### Finding the biaxial strain in the (11-20) plane that gives SiC (P6_3mc) a wanted minimum direct gap

For SiC (P6_3mc), we look for the biaxial strain in the (11-20) plane that brings the minimum direct gap to 3.245 eV, within 0.001 eV. Each setting is calculated with PBEsol, using SIESTA 5.4.2. The calculations are limited to -1, 0, +1 and +2 %, and no other settings are possible.

Starting at 0 %, the value comes out as 3.242 eV.

The value is below the target. With a single point the direction is not yet known, so we try -1 % next and get 3.245 eV.

With 3.245 eV at -1 %, the target is met. In total two runs were made.